### Finding the biaxial strain in the (110) plane that gives CdZnS2 (P-4m2) the desired mean nearest-neighbour distance

This section follows a search for the biaxial strain in the (110) plane that brings the mean nearest-neighbour distance of CdZnS2 (P-4m2) to 2.4286 Å, with a tolerance of 0.0005 Å, based on SevenNet-l3i5 runs in SevenNet. Runs are available at -1, -0.5, 0, +0.5 and +1 % and at no other settings, which means the setting in question can only be one of these.

At 0 %, the first value obtained is 2.4246 Å.

It is known that stretching a crystal usually moves its atoms apart. With the current value too low, this pointed the search toward +0.5 %, and the run there gave 2.4270 Å.

A linear estimate from the last two results places the target near +0.83 %. The closest setting available is +1 %, where the value is 2.4295 Å.

Although 2.4286 Å falls between the results of the adjacent settings +0.5 % and +1 %, neither lies within the tolerance, so the search ends without a match. The best available setting is +1 %, giving 2.4295 Å, and interpolating linearly between the two results gives about +0.82 %.